At which strain along [0001] under uniaxial stress does the volume per atom of MgZnO2 (P3m1) reach 11.972 Å³, within 0.009 Å³? We answered this with calculations using PET-OMat-S+D3(BJ) in UPET. The available runs are restricted to -2, -1, 0, +1 and +2 %, and intermediate settings were not computed.

The search began at 0 %, where the value is 12.017 Å³. The value so far is too high, and since stretching a crystal usually gives it more volume, the next run moved to -1 %, which gave 11.972 Å³. With this the target of 11.972 Å³ is met within the tolerance, and the search is complete.